# Locating the biaxial strain in the (11-20) plane at which Lu2ScIn9 (P-3m1) attains a given mean nearest-neighbour distance

At which biaxial strain in the (11-20) plane does the mean nearest-neighbour distance of Lu2ScIn9 (P-3m1) come to 3.096 Å, to within 0.003 Å? This question is addressed through PET-OMAD-S calculations carried out in UPET. Only the settings -2.4, -1.6, -0.8 and 0 % are open to calculation in the present work.

The initial run was made at 0 % and produced 3.160 Å. It is established that stretching a crystal usually moves its atoms apart. Given that the value so far is too high, the next setting to examine is -0.8 %, and its result is 3.141 Å. A linear estimate from the last two results places the target at about -2.69 %. The run was made at -2.4 %, the closest setting available, and yielded 3.094 Å. This lies within the tolerance of the target, and the search is concluded after three runs.

The runs described above are listed below in the order in which they were carried out.

| strain (%) | mean nearest-neighbour distance (Å) |
|---|---|
| 0 | 3.160 |
| -0.8 | 3.141 |
| -2.4 | 3.094 |